We search for the biaxial strain in the (111) plane at which the density of CaTe (rock salt) reaches 4.495 g/cm³ within 0.010 g/cm³, using PBEsol calculations in Quantum ESPRESSO. The available settings are limited to -3, -2, -1 and 0 %.

At 0 %, the first calculation yields 4.472 g/cm³. So far the result is too low. From physics, stretching a crystal usually lowers its density. This points to -1 %, and the run gives 4.524 g/cm³. None of the available settings gives a result within the tolerance. The results for the neighbours -1 % and 0 % enclose the target of 4.495 g/cm³, and 0 % lies nearest with 4.472 g/cm³. Interpolating linearly between them gives roughly -0.4 % for the target.